# A target band gap among crystals that contain phosphorus

Our target is a band gap of 1.673 eV, within 0.070 eV, among 9 crystals that contain phosphorus. The band gap is calculated one crystal at a time with SCAN in VASP. The geometries come from an earlier relaxation with r2SCAN.

We start from the known mean atomic mass of each candidate:

| candidate | mean atomic mass (u) |
|---|---|
| Zn3TlAs2P (P-6m2) | 83.0 |
| NbWPC (Pmma) | 79.9 |
| B6PN5 (Cm) | 13.8 |
| Al3Ga3SbAs3P2 (Cm) | 58.2 |
| Al4GaAsP4 (R3m) | 37.6 |
| In3As2P (I-4m2) | 87.5 |
| In3As2P (Imm2) | 87.5 |
| ZnSnP2 (P-4m2) | 61.5 |
| Ga6PN5 (P3m1) | 43.3 |

Among crystals that contain phosphorus, a higher mean atomic mass mostly goes with a smaller band gap, according to earlier results. That helps us pick the next candidate.

The first candidate is In3As2P (Imm2), and its band gap comes out as 0.193 eV. That is too low, so next we take a crystal with a lower mean atomic mass: Al4GaAsP4, whose mean atomic mass is 37.6 u. It gives 1.720 eV. This crystal meets the target, and we stop after two runs.